Target: a strain normal to the plane of 2.1 % for Si3GeO8 (Cmmm), give or take 0.2 %. The setting to find is the biaxial strain in the (010) plane. Calculations are done with rigid-ion Morse in LAMMPS 22 Jul 2025. The available settings are -3, -1.5, +1.5 and +3 %. There are no runs at any other setting.

The first calculation, at -1.5 %, yields 1.0 %.

We know that a crystal that is stretched in a plane usually gets thinner across it. With the current value too low, that points to -3 %, and the run there gives 2.1 %.

That is within the tolerance, so the search stops here.